**Finding the share of Ga replaced by Al that gives Ga3InO6 (R3) a chosen volume per atom**

This part searches for a value of the share of Ga replaced by Al that brings the volume per atom of Ga3InO6 (R3) to 10.7 Å³. Results within 0.1 Å³ count as a match. The method is MACE-MPA-0, and the program is MACE. The set of possible settings is 0, 33.3, 66.7 and 100 %, and no others can be run.

At 66.7 %, the first run gives 10.0 Å³.

So far the value is too low. A single run cannot show the direction. The next run is at 100 %. It gives 9.7 Å³.

The result got worse after the last step. So I went the other way, to 0 %. There the result is 10.7 Å³.

This result is within the tolerance of the target. The search ends here.